Which pressure gives Pt (fcc) a lattice parameter a of 3.8967 Å, within 0.0010 Å? Runs with PBEsol in VASP settle it. The search is limited to 0, 1.5, 3, 4.5 and 6 GPa, as runs at other settings are not possible.

At 0 GPa the result is 3.9164 Å. So far the result is too high. Because pressure usually shortens the lattice parameters, the search moves to 3 GPa, which gives 3.9033 Å.

A linear estimate from the last two runs puts the target near 4.5 GPa. The closest setting, 4.5 GPa, gives 3.8970 Å. Close enough to the target. Search finished after three runs.